Which of 14 films with (100) faces that contain sulfur had a minimum direct gap of 1.52 eV, to within 0.07 eV, was determined by calculating one candidate at a time with r2SCAN in VASP. The following table gives the mean nearest-neighbour distance of the candidates, as found in earlier calculations.

\begin{tabular}{lrrr}
\hline
candidate & crystal structure & film & mean nearest-neighbour distance (Å) \\
\hline
MgCd2S3(100) & Pmn2\_1 & 4.1 Å & 2.4143 \\
Zn5SeS4(100) & Imm2 & 7.7 Å & 2.2883 \\
CsCSN(100) & Pnma & 4.1 Å & 1.7696 \\
SrAgSF(100) & P4/nmm & 6.1 Å & 2.4462 \\
Ag3PS4(100) & Pmn2\_1 & 7.5 Å & 2.2023 \\
Zn5TeS4(100) & I-4m2 & 7.8 Å & 2.3155 \\
Cd2SeS(100) & Pmn2\_1 & 4.3 Å & 2.4998 \\
Cd5SeS4(100) & Imm2 & 6.2 Å & 2.5035 \\
ZnCd2SeS2(100) & I-4m2 & 8.1 Å & 2.4248 \\
Zn3TeSeS(100) & Imm2 & 4.0 Å & 2.3447 \\
CdBiS2Br(100) & C2/m & 6.6 Å & 2.5782 \\
K2S3(100) & Cmc2\_1 & 14.3 Å & 2.5059 \\
BPS4(100) & I-4 & 5.3 Å & 1.9298 \\
Cd5TeSe2S2(100) & I-4m2 & 8.6 Å & 2.5769 \\
\hline
\end{tabular}

For films with (100) faces that contain sulfur, earlier results showed that the minimum direct gap was mostly smaller where the mean nearest-neighbour distance was larger. The search made use of this.

The first candidate was ZnCd2SeS2(100), with a minimum direct gap of 1.95 eV. This was too high, so a crystal with a larger mean nearest-neighbour distance came next: Cd5SeS4(100), with 2.5035 Å. It gave 2.09 eV. Cd5SeS4(100) did not follow the expected trend. Its result lay further from the target, showing that more than the mean nearest-neighbour distance mattered, and the search continued from there. A result that high called for a larger mean nearest-neighbour distance. The next candidate, CdBiS2Br(100), with a mean nearest-neighbour distance of 2.5782 Å, gave 1.14 eV. A straight line through the last two results put the target at a mean nearest-neighbour distance of about 2.5483 Å. Of the remaining candidates, Cd5TeSe2S2(100) (2.5769 Å) came nearest and gave 1.53 eV. The result matched the target of 1.52 eV within the tolerance, so this crystal was the one sought.